Finding the biaxial strain in the (001) plane that gives CuAgAu2Sn2 (Cmcm) its wanted density

The task: find the biaxial strain in the (001) plane that gives CuAgAu2Sn2 (Cmcm) a density of 11.57 g/cm³, within 0.02 g/cm³. We use r2SCAN in VASP. Only the settings -1.2, 0, +1.2 and +2.4 % are available for a run, and the search stays within them.

The search begins at +2.4 %, which gives 11.33 g/cm³. So far the value is too low. We know that stretching a crystal usually lowers its density. This points to 0 % as the next setting, and it yields 11.56 g/cm³. The result falls within the tolerance, which completes the search.